### Identification of a crystal with a specified minimum direct gap among crystals that contain gallium

Calculations with AM05 in Quantum ESPRESSO were run one candidate at a time to find which of 12 crystals that contain gallium gives a minimum direct gap of 2.71 eV within 0.09 eV. The structures were not relaxed in these runs. They had been relaxed earlier with r2SCAN.

The mean atomic mass of each candidate was already known and is listed below.

```
candidate    structure  mean atomic mass (u)
AlGa2N3           Immm                  34.7
Y3Al3Ga2N8          Pm                  37.4
Al3Ga2As3P2        R3m                  50.7
Ga2BN3              R3                  32.0
InGaZnO4           R3m                  44.8
Sc3Al3Ga2N8         Pm                  29.2
GaInS3             R32                  56.1
GaIn2SbP2         Imm2                  80.5
Sc2GaIn2N5         R3m                  45.9
GaBP2            P-4m2                  35.6
AlGa2N3             R3                  34.7
GaGe2SbTe5          Cm                 108.3
```

The candidates were ordered using a trend found in earlier results for crystals that contain gallium: those with a higher mean atomic mass mostly had a smaller minimum direct gap.

The search started with Ga2BN3, which gave 2.57 eV.

To bring the value up, a lower mean atomic mass was needed. Sc3Al3Ga2N8, at 29.2 u, was calculated and returned 2.77 eV.

This crystal matched the requirement, and the search ended after two runs.